**Screening crystals that contain gallium for a target minimum direct gap**

Here we search for a minimum direct gap of 4.061 eV, within 0.200 eV, among 16 crystals that contain gallium. Candidates are calculated one at a time with HSE06@PBE in GPAW. The crystal structures had been relaxed with PBEsol before these calculations.

Before starting, here is the mean atomic mass of every candidate:

<table>
<tr><th>candidate</th><th>structure</th><th>mean atomic mass (u)</th></tr>
<tr><td>AlGaSbP</td><td>P3m1</td><td>62</td></tr>
<tr><td>AlGa5P4N2</td><td>Cm</td><td>44</td></tr>
<tr><td>ZnAlGaO4</td><td>Imma</td><td>32</td></tr>
<tr><td>YGa3In2N6</td><td>P3m1</td><td>51</td></tr>
<tr><td>GaIn3O6</td><td>Pm</td><td>51</td></tr>
<tr><td>Al2GaSbP2</td><td>Cm</td><td>51</td></tr>
<tr><td>Na3GaO3</td><td>C2/m</td><td>27</td></tr>
<tr><td>AlGa6InN8</td><td>Pm</td><td>42</td></tr>
<tr><td>GaIn2As2P</td><td>P-4m2</td><td>80</td></tr>
<tr><td>Ga5BP6</td><td>Cm</td><td>45</td></tr>
<tr><td>Al2Ga2SbAs3</td><td>R3m</td><td>67</td></tr>
<tr><td>Sr2GaSbO6</td><td>Fm-3m</td><td>46</td></tr>
<tr><td>Mg2AlGa3O8</td><td>R-3m</td><td>29</td></tr>
<tr><td>Ga3AlN4</td><td>Amm2</td><td>37</td></tr>
<tr><td>Ga2CS</td><td>R3m</td><td>46</td></tr>
<tr><td>GaAlAs2</td><td>I-42d</td><td>62</td></tr>
</table>

Among crystals that contain gallium, earlier results show the minimum direct gap mostly falling as the mean atomic mass rises: a higher mean atomic mass usually means a smaller minimum direct gap. This guides the search. First we calculate Ga2CS and obtain 2.057 eV. The result is below the target. We therefore pick a crystal with a lower mean atomic mass, Na3GaO3 (27 u), and get 4.192 eV. At 4.192 eV, the result for Na3GaO3 meets the target of 4.061 eV. In total, two runs were made.